**Which of the crystals of space group P2_1 has the effective hole mass we are after**

Which of the 8 crystals of space group P2_1 has an effective hole mass of 1.5 mₑ, give or take 0.1 mₑ? I checked one candidate at a time with PBEsol calculations in Quantum ESPRESSO.

The table below collects the band gap of the candidates from earlier calculations.

```
candidate  band gap (eV)
Cd2SiGeN4           1.36
ZrSiO4              2.39
SiGeAs2O            0.63
ZrHf3O8             3.81
Mg2SiGeN4           3.43
NbInS2O2            1.51
Na3PSe2S2           1.42
WMoS6               1.02
```

Among crystals of space group P2_1, a larger band gap has mostly gone with a larger effective hole mass in earlier results. That steered which candidate I picked next. Cd2SiGeN4 came first and gave 1.1 mₑ. That is too low, so the next candidate needed a larger band gap: NbInS2O2, with 1.51 eV. It gave 1.5 mₑ. That matches the target of 1.5 mₑ, so the search among the crystals ended here after two runs.